### Progress on screening crystals that contain molybdenum by minimum direct gap

Among 15 crystals that contain molybdenum, we are looking for a minimum direct gap of 4.5 eV, within 0.1 eV, calculating one candidate after another with r2SCAN+D3(BJ) in VASP.

Below is the mean atomic mass for every candidate, known before the search starts.

```json
[
  {"candidate": "MoTeSe", "structure": "Pnma", "mean atomic mass (u)": 101},
  {"candidate": "MoSeS", "structure": "R3m", "mean atomic mass (u)": 69},
  {"candidate": "WMoSe4", "structure": "Pmma", "mean atomic mass (u)": 99},
  {"candidate": "MoO3", "structure": "Ama2", "mean atomic mass (u)": 36},
  {"candidate": "Mo2SeS3", "structure": "P2_1/m", "mean atomic mass (u)": 61},
  {"candidate": "W3MoTeS7", "structure": "Cm", "mean atomic mass (u)": 83},
  {"candidate": "MoSeS", "structure": "P6_3mc", "mean atomic mass (u)": 69},
  {"candidate": "WMo3Se2S6", "structure": "Pm", "mean atomic mass (u)": 68},
  {"candidate": "MoTeSe", "structure": "R3m", "mean atomic mass (u)": 101},
  {"candidate": "VReMo2S8", "structure": "Imm2", "mean atomic mass (u)": 57},
  {"candidate": "MoSe2", "structure": "P6_3/mmc", "mean atomic mass (u)": 85},
  {"candidate": "Mo4TeSe4S3", "structure": "P3m1", "mean atomic mass (u)": 77},
  {"candidate": "Mo4Se7S", "structure": "Pm", "mean atomic mass (u)": 81},
  {"candidate": "MoF6", "structure": "Pnma", "mean atomic mass (u)": 30},
  {"candidate": "WMo3S8", "structure": "Pmm2", "mean atomic mass (u)": 61}
]
```

Previous calculations on crystals that contain molybdenum show a pattern: where the mean atomic mass is higher, the minimum direct gap is mostly smaller. This steers our choice.

First up is WMo3S8, with a minimum direct gap of 1.7 eV. Too low. Going to a lower mean atomic mass, we tried MoF6 (30 u) and got 4.4 eV. This is the one we were looking for, found after two runs.